We seek, among 14 crystals that contain sulfur, a crystal whose volume per atom equals 13.189 Å³ to within 0.700 Å³. Each candidate is computed in turn with PET-OMat-S in UPET 0.3.1. Each candidate's mean atomic mass, available beforehand, is tabulated below.

| candidate | structure | mean atomic mass (u) |
|---|---|---|
| GePb3S4 | P4/mmm | 102.8 |
| ZnCd3SeS3 | Imm2 | 72.2 |
| Cu3CS | Amm2 | 46.9 |
| Na6SiS | P-6m2 | 24.8 |
| Ge4SnTe4S | Cm | 95.2 |
| HfVS4 | P-4m2 | 59.6 |
| SiGe2SnS8 | C2 | 45.7 |
| Zr3HfS8 | R-3m | 59.1 |
| WMoSO9 | P2/m | 38.0 |
| Cs3LaLu2S6 | C2/m | 90.0 |
| La2TeS2 | P-3m1 | 93.9 |
| Nb5Se2S2 | C2/m | 76.3 |
| Cd2TeS | P6_3mc | 96.1 |
| Mg2PbSe2S | P-3m1 | 74.3 |

Among crystals that contain sulfur, a higher mean atomic mass has mostly gone with a larger volume per atom in earlier results. The choice of candidates follows this trend.

1. The calculation for HfVS4 comes first and returns 18.898 Å³.
2. A lower mean atomic mass is needed, and WMoSO9 (38.0 u) is calculated next, returning 13.505 Å³.

Since this agrees with the target of 13.189 Å³, the search ends with this crystal.